**Finding the pressure that gives SrZnOsO4 (I4mm) a chosen lattice parameter a**

This section determines the pressure that brings the lattice parameter a of SrZnOsO4 (I4mm) to 3.7621 Å within 0.0020 Å. The calculations use PBEsol in the unnamed code. We can run the calculation only at 0, 1.5, 3 and 6 GPa.

We begin at 0 GPa and obtain 3.7786 Å. So far the value is too high. Given that pressure usually shortens the lattice parameters, the search turns to 3 GPa, where the calculation yields 3.7624 Å. This lies within the tolerance, and the search ends after two runs.